Which of 9 crystals that contain zinc has a transverse speed of sound of 1.4 km/s, within 0.1 km/s? We calculate the transverse speed of sound one candidate at a time with SevenNet-0+D3(BJ) in SevenNet 0.13.0. We start from the mean nearest-neighbour distance of the candidates, which earlier calculations provide and the following table shows.

| candidate | mean nearest-neighbour distance (Å) |
|---|---|
| ZnGa2SiAs4 (I-42m) | 2.4056 |
| ZnHg2Se3 (C2) | 2.5182 |
| Mg2ZnCd2HgO6 (Cm) | 2.0391 |
| Zn2Cd2SeS3 (R3m) | 2.4251 |
| Zn2GeSnO6 (R3) | 1.9644 |
| MgZnGeO4 (Cm) | 1.8214 |
| ZnAl2Se2S2 (Cmm2) | 2.3223 |
| ZnGa2Se2S2 (Cmm2) | 2.3488 |
| Mg2Zn3Cd2Se7 (R3m) | 2.5048 |

We let earlier results guide the choice: for crystals that contain zinc, the transverse speed of sound is mostly lower where the mean nearest-neighbour distance is larger.

First we compute ZnGa2SiAs4 and find a transverse speed of sound of 2.1 km/s. Since the value is too high, we choose ZnHg2Se3, with a larger mean nearest-neighbour distance of 2.5182 Å, and obtain 1.2 km/s. A straight line through the last two results places the target at a mean nearest-neighbour distance of about 2.4932 Å. Among the remaining candidates, Mg2Zn3Cd2Se7 comes nearest, with 2.5048 Å, and gives 1.8 km/s. We now compare the remaining candidates with the range that the search rule and the results define: a mean nearest-neighbour distance between 2.5048 Å and 2.5182 Å. None of them lies inside it, and the search closes here. The nearest value so far is 1.2 km/s, for ZnHg2Se3.